# Selecting from crystals of space group Pmmm by volume per atom

We search 13 crystals of space group Pmmm for a volume per atom of 11.636 Å³ within 0.400 Å³, calculating each candidate separately with SevenNet-0 in SevenNet 0.13.0.

Below, we list the mean atomic mass that is already known for each candidate.

| candidate | mean atomic mass (u) |
|---|---|
| Nb4CO3 | 53.95 |
| FeCoAuPd | 104.54 |
| SrCaZrRuO6 | 41.60 |
| TiTaW2 | 149.12 |
| NiPt3S4 | 96.52 |
| NbWO5 | 50.96 |
| AlCuPd2 | 75.84 |
| LiLaPbP2 | 83.00 |
| NiCuPdSn | 86.84 |
| SiGe2SnO8 | 35.00 |
| Pb4SeS3 | 125.49 |
| AlRhRu | 76.99 |
| ZrHfTi2O8 | 41.12 |

Among crystals of space group Pmmm, a higher mean atomic mass mostly goes with a larger volume per atom, according to earlier results. The search uses this to pick candidates.

The search begins with SiGe2SnO8, which gives 10.069 Å³.

That is too low, so the next candidate has a higher mean atomic mass: SrCaZrRuO6, at 41.60 u. It gives 13.508 Å³.

Since the value is too high, we move to a lower mean atomic mass and calculate ZrHfTi2O8 (41.12 u), which yields 11.903 Å³.

The result falls within the tolerance of the target, so this crystal is the one sought, found after three runs.